The aim was to find which of 8 crystals that contain lanthanum has a degree of spin polarisation near the Fermi level of 50.8 %, within 3.0 %. Candidates were calculated one after another using PBEsol in CP2K. Before these calculations, the structures were relaxed with PBE, which is a different method. The following table lists the mean atomic mass, which is known for every candidate.

| candidate | structure | mean atomic mass (u) |
|---|---|---|
| LaV2AgO6 | P4/mmm | 44.5 |
| La2VNiO6 | P4/mmm | 48.3 |
| La2MnAlO6 | R-3 | 45.6 |
| LaRuBi2O6 | R3 | 75.4 |
| La2TiMnO6 | P4/mmm | 47.7 |
| LaCrGe3 | P6_3/mmc | 81.8 |
| La3MnBr3 | Pm-3m | 101.6 |
| LaTiO3 | P3m1 | 47.0 |

Earlier results for crystals that contain lanthanum show that those with a higher mean atomic mass mostly have a lower degree of spin polarisation near the Fermi level. This trend guides the choice of candidates.

For the first candidate, LaV2AgO6, the degree of spin polarisation near the Fermi level came out as 58.9 %. The value was too high. The next candidate, La2VNiO6, has a higher mean atomic mass of 48.3 u, and it gave 51.1 %. It is therefore the crystal that was looked for. The search required two runs.